Finding a crystal with a chosen longitudinal speed of sound among crystals of space group I4_1/amd

Among 10 crystals of space group I4_1/amd, we look for one with a longitudinal speed of sound of 5.33 km/s within 0.10 km/s, calculating the longitudinal speed of sound with PET-OMAD-S in UPET for one candidate at a time. For each candidate, the volume per atom is already known from earlier calculations:

```
candidate  volume per atom (Å³)
ZrCO4                     9.297
P2Se                     16.892
HfTiC2                   11.147
SiGe2                    21.694
TiO2                     11.295
WB                       10.285
SrCu2O2                  14.247
MoB                      10.162
LuAsO4                   13.055
CrB                       8.130
```

Among crystals of space group I4_1/amd, a larger volume per atom mostly goes with a lower longitudinal speed of sound, according to earlier results. The search uses this to pick the next candidate.

For the first candidate, TiO2, the calculation yields 8.19 km/s. Since the result is too high, the next candidate has a larger volume per atom. We choose SiGe2 (21.694 Å³) and obtain 5.40 km/s. This crystal meets the target of 5.33 km/s, and the search stops.